Finding the share of Hf replaced by Zr that gives HfPbO3 (P4mm) a target lattice parameter a

This work finds, by PBEsol calculations with VASP 6.6.1, the share of Hf replaced by Zr for which the lattice parameter a of HfPbO3 (P4mm) equals 4.098 Å to within 0.001 Å. Runs are available at 0, 25, 50, 75 and 100 % and at no intermediate values.

We start at 50 % and obtain 4.109 Å.

This is too high, and one run does not indicate the direction, so a second run at 25 % follows. It gives 4.103 Å.

Next comes 0 %, the setting closest to the linear estimate of about 4 %. It gives 4.097 Å.

Agreement with the target of 4.098 Å is within the tolerance, which concludes the search after three runs.